# Pressure as a control on the volume per atom of Sb4Te3S3 (Immm)

We search for the pressure that brings the volume per atom of Sb4Te3S3 (Immm) to 26.00 Å³, with a tolerance of 0.20 Å³. Each run uses PBEsol in CP2K. The choice of settings is limited to 0, 2, 4 and 8 GPa.

Starting at 0 GPa gives 27.09 Å³.

It is known that pressure lowers the volume per atom. The value so far is too high, so the next run uses 4 GPa, with a result of 25.23 Å³.

The last two runs define a line that meets the target near 2.3 GPa. Running at 2 GPa, the nearest setting, gives 26.05 Å³.

The deviation from the target of 26.00 Å³ is within the tolerance, so no further runs are needed.

The table below lists all runs described above, in the order in which they were made.

| pressure (GPa) | volume per atom (Å³) |
|---|---|
| 0 | 27.09 |
| 4 | 25.23 |
| 2 | 26.05 |